# Finding a crystal with a given density among crystals that contain germanium

Which of 9 crystals that contain germanium has a density of 7.9 g/cm³, within 0.3 g/cm³? To find out, we calculate the density with PET-OMAD-S in UPET 0.3.1, one candidate at a time. We do not need to calculate the mean atomic mass, because it is already known for all candidates, and the table lists it.

```
candidate          mean atomic mass (u)
LaRu3Ge2 (P6/mmm)                 97.90
GeS2 (rutile)                     45.58
Ta3Nb3Ge2 (R32)                  120.85
Ta2SiGe (Immm)                   115.65
WSiGe (C2/m)                      94.85
Si2GeC2 (R3m)                     30.56
Si5Ge6Sn (Cm)                     57.91
BaGe2Sn (Cmcm)                   100.33
NaAlGe (P4/nmm)                   40.87
```

Earlier results for crystals that contain germanium show that those with a higher mean atomic mass mostly have a higher density. We used this to guide our choice of candidates.

First we calculate WSiGe, which gives 11.1 g/cm³. That is too high. The next candidate should have a lower mean atomic mass, so we choose GeS2, with 45.58 u, and obtain 3.9 g/cm³. We need to bring the value up, so the next crystal should have a higher mean atomic mass. We pick Si5Ge6Sn (57.91 u) and get 4.3 g/cm³. At this point the search comes to an end. The rule and the results so far call for a mean atomic mass between 57.91 u and 94.85 u, but every candidate still untried lies outside that range. The closest value obtained was 11.1 g/cm³, for WSiGe.